# Finding the share of In replaced by Ga at which In4TeSeS2 (P3m1) reaches a given lattice parameter c

Which share of In replaced by Ga gives In4TeSeS2 (P3m1) a lattice parameter c of 15.6846 Å, within 0.0400 Å? Runs with PBE+D3(BJ) in VASP 6.6.1 settle the question. Calculations are available only at the following settings: 0, 37.5, 62.5, 75 and 100 %.

At 0 %, the first run yields 16.4928 Å. Because the first setting lay at the limit of the range and the value came out too high, only one side is left to search. The run at 62.5 % gives 16.0684 Å. The change was in the right direction but too small. Going on to 75 % gives 15.8919 Å. A straight line through the last two runs reaches the target at about 90 %. The nearest available setting, 100 %, gives 15.7110 Å. The target of 15.6846 Å is thus met within the tolerance, and the search stops here.